### Looking for the right effective hole mass among crystals of space group Cm

Which of 15 crystals of space group Cm has an effective hole mass of 1.19 mₑ, within 0.04 mₑ? We calculate the effective hole mass with PBE+D3(BJ) in Quantum ESPRESSO, one candidate at a time. For each candidate, the minimum direct gap is known from earlier calculations, as shown in the table.

```
candidate   minimum direct gap (eV)
Bi4Te3S3                      0.486
In3Se2S                       0.454
GaIn2Se2S                     0.619
Bi2I5Br                       2.214
In8Se5S3                      0.461
Cd2SbPS6                      1.484
Bi2IBr                        0.418
GaAsP2                        0.617
Al2BAsN4                      1.808
GaInSeS                       1.430
ZnCdBr2Cl2                    3.287
Sn5Se7S3                      0.632
Br2Cl3F3                      1.693
Bi2I3Br3                      2.297
GaB3AsN3                      0.437
```

Among crystals of space group Cm, earlier results show the effective hole mass mostly rising with the minimum direct gap: a larger minimum direct gap usually means a larger effective hole mass. This guides the search. Starting with Cd2SbPS6, we get an effective hole mass of 0.77 mₑ. Since we are below the target, we move to a larger minimum direct gap and try Al2BAsN4, with a minimum direct gap of 1.808 eV. This gives 1.01 mₑ. The last two results, joined by a straight line, point to a minimum direct gap of about 2.051 eV. Among those left, Bi2I5Br is closest at 2.214 eV. It gives 1.22 mₑ. This lies within the tolerance of the target, so we have found our crystal.